### Search over pressure for a target volume per atom of VWO5 (I4mm)

The question addressed was at what pressure the volume per atom of VWO5 (I4mm) would be 16.00 Å³, with a tolerance of 0.03 Å³. It was answered by a series of PBEsol calculations in VASP 6.6.1. Only the settings 0, 1.5, 3 and 4.5 GPa were accessible to the calculations.

The first run, at 0 GPa, gave 16.50 Å³. The current value was too high, and because pressure lowers the volume per atom, the search turned to the side this implied. At 3 GPa the result was 16.15 Å³. A linear estimate put the target at approximately 4.3 GPa. The closest setting that could be used was 4.5 GPa, where the result was 15.98 Å³. This value satisfied the tolerance set for the target, and the search finished after three runs in total.